This search finds the uniaxial strain along z for which the band gap of AlN (wurtzite) equals 3.93 eV within 0.01 eV. Calculations: PBEsol, the unnamed code. The available settings are 0, +1.2, +1.8 and +3 %. No other settings can be run.

At 0 %, the first run gives 4.09 eV. The first run used an end setting and gave a value that was too high. Only settings on one side remain. The next is +1.8 %, which gives 4.03 eV. The last step went the right way but not far enough. The next run, at +3 %, gives 3.94 eV. This lies within the tolerance of the target. The search took three runs.

The table below lists all runs in the order they were made.

```
strain (%)	band gap (eV)
0	4.09
1.8	4.03
3	3.94
```